Picking a crystal from crystals of space group C2/m by its transverse speed of sound

Among 11 crystals of space group C2/m, we look for one with a transverse speed of sound of 2.471 km/s, to within 0.080 km/s. Calculations use SevenNet-0 in SevenNet, one candidate per run.

The mean atomic masses of all candidates are available beforehand and listed here:

| candidate | mean atomic mass (u) |
|---|---|
| HfTa2V4N7 | 60.16 |
| ZrHfTi4N6 | 45.44 |
| Ge4Te2SeS | 82.09 |
| Al2Ga2SiO8 | 26.88 |
| Na3Ti2CoO6 | 26.64 |
| Mg4Te2SeS | 57.93 |
| Cu2PtRh | 106.27 |
| Ba2SrCaAg4Bi4 | 139.15 |
| LaYCo4P4 | 58.74 |
| TaVSi4 | 57.37 |
| Al3InO6 | 29.18 |

Earlier results for crystals of space group C2/m point to a trend. A higher mean atomic mass mostly comes with a lower transverse speed of sound, so we pick candidates accordingly.

The first candidate is HfTa2V4N7, with a transverse speed of sound of 2.616 km/s. The last value is too high. A higher mean atomic mass points to Ge4Te2SeS, at 82.09 u, which gives 2.541 km/s. That matches the target within the tolerance. This crystal is the one we were looking for.